On the choice of biaxial strain in the (001) plane that gives YCr5Fe7 (Imm2) a desired in-plane stress

For YCr5Fe7 (Imm2), the aim is to find the biaxial strain in the (001) plane at which the in-plane stress comes to -2.587 GPa within 0.500 GPa. Calculations with PET-OMat-S, carried out in UPET, settle the matter. Only the settings -2, -1, +1 and +2 % are open to calculation, which means that the value in question has to be located within this fixed set.

The search opens with a run at +1 %, which gives 2.644 GPa. It is known that more stretching needs more tensile stress. With the current value too high, this fixes the side on which the search must continue, and the run with -2 % returned -5.670 GPa.

Taking the last two results as lying on a straight line gives an estimate of about -0.9 % for the target. The closest setting available is -1 %, where the calculation gives -2.751 GPa. The result falls within the tolerance of the target, and the search is complete after three runs.